# Finding a crystal with a given Young's modulus among crystals of space group Cmcm

There are 13 crystals of space group Cmcm to choose from. The aim is a Young's modulus of 132.9 GPa, within 10.0 GPa. Candidates are calculated one after the other with PET-OMat-S in UPET. Each candidate's mean nearest-neighbour distance is available from earlier calculations. These values appear in the table that follows.

| candidate | mean nearest-neighbour distance (Å) |
|---|---|
| K4Bi3 | 3.4336 |
| Ta2AlC3 | 2.1732 |
| Si3Ge | 2.3851 |
| MgMn2Se3 | 2.7304 |
| Mo3B | 2.3286 |
| TaFeO4 | 1.8801 |
| Ge | 2.4830 |
| Ni3SiGe | 2.3340 |
| Zr3Te2Se | 2.8301 |
| ScRe2SiC | 2.1792 |
| MoSiGe | 2.6463 |
| FeNi6Pt | 2.4995 |
| Na9Pb4 | 3.2590 |

We draw on earlier results for crystals of space group Cmcm. In these, a larger mean nearest-neighbour distance usually comes with a lower Young's modulus. The search is guided accordingly.

A first calculation, for Mo3B, gives a Young's modulus of 282.3 GPa. The value is too high. A larger mean nearest-neighbour distance is called for, so Zr3Te2Se comes next (2.8301 Å). The result is 136.4 GPa. This crystal meets the requirement, and the search ends.